It was to be determined at which strain along [111] under uniaxial stress the phonon-limited hole mobility at 300 K along the stress of ZnTe (zinc blende) comes to 103.5 cm²/(V s) within 0.9 cm²/(V s). Calculations were performed with Quantum ESPRESSO 7.5 at the PBEsol level. The mobility also draws on other calculations: HSE06 bands from VASP, and GGA electron–phonon couplings from Quantum ESPRESSO. For this search, computations are limited to the settings 0, +1, +2 and +3 %.

The search was started at 0 %. The result was 168.0 cm²/(V s).
A value above the target was obtained in the first run, which used a setting at one end of the range. The search is therefore continued on the one remaining side, with +1 %. The result is 113.8 cm²/(V s).
The direction of the last step was correct, but a larger change was required. At +2 %, 103.6 cm²/(V s) was obtained.
The tolerance is met, and the search is concluded with three runs in total.